Screening of crystals that contain tungsten for a chosen formation energy

Among 9 crystals that contain tungsten, we search for one with a formation energy of −0.583 eV/atom within 0.010 eV/atom. Candidates are computed one by one using rev-vdW-DF2 in VASP.

From earlier calculations, the mean nearest-neighbour distance of every candidate is already known and is given in the following table.

```
candidate   structure  mean nearest-neighbour distance (Å)
NbWTeSe3         P3m1                               2.6104
Ti3WTe6Se2       P3m1                               2.7223
TiNbW2Se8        Pmm2                               2.5521
W4TeSe4S3          Pm                               2.4844
NbW3S8           Imm2                               2.4222
ReWMo2Se8        Pmm2                               2.5319
WMoTe2S2           Cm                               2.5136
TiWSe3S          P3m1                               2.5097
V2WMoTe8         Pmm2                               2.6932
```

For crystals that contain tungsten, earlier results show that a larger mean nearest-neighbour distance mostly goes with a higher formation energy. This trend guides the choice of the next candidate.

We begin with TiNbW2Se8, obtaining −0.718 eV/atom. Since the value is too low, NbWTeSe3 is tried next, having a larger mean nearest-neighbour distance of 2.6104 Å. It yields −0.578 eV/atom. Matching the target of −0.583 eV/atom, this crystal is the one sought, found after two runs.